Candidates: 9 crystals of space group I4mm that contain tellurium. Wanted: a formation energy of -0.82 eV/atom, tolerance 0.07 eV/atom. The formation energy is computed candidate by candidate with r2SCAN in the unnamed plane-wave code. The following table gives the mean nearest-neighbour distance of each candidate. All values come from earlier calculations.

```
candidate    mean nearest-neighbour distance (Å)
LaBiTeO2                                    2.57
Ba3Cu4PbTe8                                 2.80
InBiTeO2                                    2.45
YBiTeO2                                     2.50
BaCu4Pb3Te8                                 2.76
GaBiTeO2                                    2.35
SnPb4Te2S3                                  2.95
Cd4SnTe2S3                                  2.67
Ge4SnTe2S3                                  2.62
```

For crystals of space group I4mm that contain tellurium, earlier results link mean nearest-neighbour distance and formation energy. A larger mean nearest-neighbour distance mostly means a higher formation energy. The next candidate is chosen on that basis.

The first candidate is SnPb4Te2S3. Its formation energy comes out as -0.52 eV/atom. That is too high. Next comes a crystal with a smaller mean nearest-neighbour distance: Ba3Cu4PbTe8, at 2.80 Å. It gives -0.86 eV/atom. The target was -0.82 eV/atom. This crystal meets it. No further candidates are needed.